The aim is to find the biaxial strain in the plane normal to [001] at which TaC (rock salt) has a volume per atom of 11.78 Å³, to within 0.06 Å³. The runs use r2SCAN in the unnamed plane-wave code. The choice is limited to -3.51, -3.41, -0.66, 0, +0.29, +2.28 and +3.53 %. Settings in between can't be run.

The first run, at +0.29 %, gives 11.16 Å³. So far the result is too low. We know that stretching a crystal usually gives it more volume. That points to +2.28 %, which gives 11.52 Å³.

The last two runs, joined by a straight line, point to about +3.717 %. So the next run is at +3.53 %, the nearest setting available, and it gives 11.76 Å³. Good enough. The search is finished.

Below is a summary of the runs, in the sequence they were carried out.

\begin{tabular}{lr}
\hline
strain (\%) & volume per atom (Å³) \\
\hline
0.29 & 11.16 \\
2.28 & 11.52 \\
3.53 & 11.76 \\
\hline
\end{tabular}